Using MACE-MPA-0 in MACE, I went through 11 crystals of three elements one at a time to find one with a volume per atom of 24.7 Å³, allowing 0.7 Å³.

Here is the mean atomic mass for each candidate, which was known beforehand.

```
candidate,structure,mean atomic mass (u)
SrCa2Te3,Immm,92
GaTlS2,I222,85
ZnIn2Se4,Aem2,87
BiAsO4,I-4,58
HfSi2O6,C222,37
Sc3Al2N5,C2/m,26
ZrHf2S3,R32,91
MnMoS3,P2_1/m,49
CoNi3Ge4,R3,66
BeSiN2,Pna2_1,16
SiGeO4,P6_3mc,27
```

I relied on a trend seen in earlier results for crystals of three elements: a higher mean atomic mass mostly came with a larger volume per atom.

I started with HfSi2O6, which gave 17.1 Å³. The result was below the target, so the next candidate needed a higher mean atomic mass. I chose BiAsO4 (58 u), which gave 23.4 Å³. The last two points, on a straight line, pointed to a mean atomic mass of about 62 u. Among the remaining crystals, CoNi3Ge4 with 66 u was closest. It gave 12.8 Å³. The step to CoNi3Ge4 led away from the target, against expectation, so the mean atomic mass did not tell the whole story. The search continued. Since the value was too low, I went for SrCa2Te3, with a higher mean atomic mass of 92 u. It came out at 34.5 Å³. A straight line through the last two results put the target at a mean atomic mass of about 80 u. Of the crystals left, GaTlS2 came nearest (85 u), and it gave 24.7 Å³. With this crystal inside the tolerance, the search was complete after five runs.